## Searching among crystals of space group C222 for a chosen longitudinal speed of sound

The question here is which of 10 crystals of space group C222 has a longitudinal speed of sound of 7.0 km/s, within 0.1 km/s. The longitudinal speed of sound is calculated with PBEsol in the unnamed code, one candidate at a time.

The mean atomic mass of each candidate is already known and is listed below.

```json
[
  {"candidate": "Ti2TaSi4Ge2", "mean atomic mass (u)": 59.4},
  {"candidate": "Al2Ga4P3N3", "mean atomic mass (u)": 39.0},
  {"candidate": "Mn2TeSe", "mean atomic mass (u)": 79.1},
  {"candidate": "Ti2VSi4Ge2", "mean atomic mass (u)": 44.9},
  {"candidate": "TaNb2Ge6", "mean atomic mass (u)": 89.2},
  {"candidate": "TaV2Ge6", "mean atomic mass (u)": 79.8},
  {"candidate": "In6SbAsP4", "mean atomic mass (u)": 84.1},
  {"candidate": "AlGa2In3As6", "mean atomic mass (u)": 80.0},
  {"candidate": "Ti2NbSi4Ge2", "mean atomic mass (u)": 49.6},
  {"candidate": "Ti2TaSi6", "mean atomic mass (u)": 49.5}
]
```

In earlier results for crystals of space group C222, the mean atomic mass and the longitudinal speed of sound mostly move in opposite directions, those with a higher mean atomic mass having a lower longitudinal speed of sound. We follow this trend in choosing. Starting with TaNb2Ge6, we obtain 5.8 km/s. The result is too low. Following the rule of thumb, we pick Mn2TeSe, which has a lower mean atomic mass of 79.1 u, and obtain 3.4 km/s. Here the rule of thumb fails: Mn2TeSe lies further from the target, which shows that the mean atomic mass is not the only factor. Since the result is too low, we move to Al2Ga4P3N3, whose mean atomic mass of 39.0 u is lower. Its result is 7.1 km/s. The result agrees with 7.0 km/s within the tolerance, so this is the crystal that was sought.